The aim is to find the share of In replaced by Ga at which the formation energy of In2AsP (Cm) comes to -0.243 eV/atom, within 0.006 eV/atom. Calculations with PBE in CP2K are used for this. Calculations are possible at 0, 16.7, 66.7 and 100 % and at no other settings.

The initial run at 66.7 % gives a value of -0.324 eV/atom.

Since the result lies below the target and the direction is not yet known, a second run is made at 16.7 %, giving -0.260 eV/atom.

By a linear estimate from the last two runs, the target lies near 3 %. The closest available setting, 0 %, gives -0.246 eV/atom.

The target is -0.243 eV/atom, and this result falls within the tolerance. The search ends after three runs.